The task is to determine at which biaxial strain in the (0001) plane the minimum direct gap of Mg6ZnO7 (R-3m) comes to 3.329 eV within 0.010 eV. Each run is a PBE calculation in VASP. In this exercise the calculations can be carried out only at the settings -1.2, 0, +1.2 and +2.4 %, so the answer must be chosen from among these values.

The first run, at +1.2 %, gives 3.246 eV. Because the value is too low and one point fixes no direction, we take a second point at -1.2 %, where we find 3.408 eV.

If the last two results are joined by a straight line, the target falls at about 0.0 %. We calculate at 0 %, the available setting nearest to it, and get 3.330 eV. That is close enough to 3.329 eV to meet the tolerance, and the search is therefore finished.